At what pressure does the lattice parameter a of CaO (rock salt) reach 4.7031 Å, within 0.0050 Å? We answer this with r2SCAN calculations in VASP. Keep the available settings in mind. They are 0, 3, 6 and 9 GPa, and nothing in between.

Our first setting is 0 GPa. It gives 4.8092 Å.
With the value too high, we look to what we know: pressure usually shortens the lattice parameters. This points to 6 GPa, which gives 4.7355 Å.
The linear estimate from the last two runs is about 8.6 GPa. The nearest setting is 9 GPa. There we get 4.7038 Å.
Good, that is within the tolerance. No more runs are needed.